## Searching crystals that contain tin for a target effective electron mass

One at a time, 9 crystals that contain tin are calculated with PBE+U in VASP 6.6.1 until one gives an effective electron mass of 0.297 mₑ within 0.006 mₑ. The table below lists the minimum direct gap of each candidate, known from earlier calculations.

| candidate | minimum direct gap (eV) |
|---|---|
| Hf3SnO8 (Pm-3m) | 0.501 |
| Mg2SiSnO6 (R3) | 3.488 |
| Zn2SiSnO6 (R3) | 2.613 |
| Ba3Ti2SnO9 (P4/mmm) | 2.269 |
| BaAl2SnO6 (R32) | 0.327 |
| Ti2Ge3SnO9 (P4/mmm) | 2.033 |
| BaZrTiSnO6 (F-43m) | 2.648 |
| ZrTiSn2O6 (Fm-3m) | 1.810 |
| TiSnPb2O6 (Fm-3m) | 2.517 |

The choice of candidates relies on a trend from earlier results for crystals that contain tin: a larger minimum direct gap mostly goes with a larger effective electron mass.

The calculation for BaAl2SnO6 comes first and returns 0.180 mₑ. A larger minimum direct gap is needed, and ZrTiSn2O6 (1.810 eV) is calculated next, returning 0.252 mₑ. Linear estimation from the latest pair suggests a minimum direct gap near 2.737 eV, so BaZrTiSnO6 (2.648 eV) is next, yielding 0.684 mₑ. Next comes Ti2Ge3SnO9, whose minimum direct gap of 2.033 eV is closest to the linear estimate of 1.897 eV. Its result is 0.300 mₑ. Since this agrees with the target of 0.297 mₑ, the search ends with this crystal.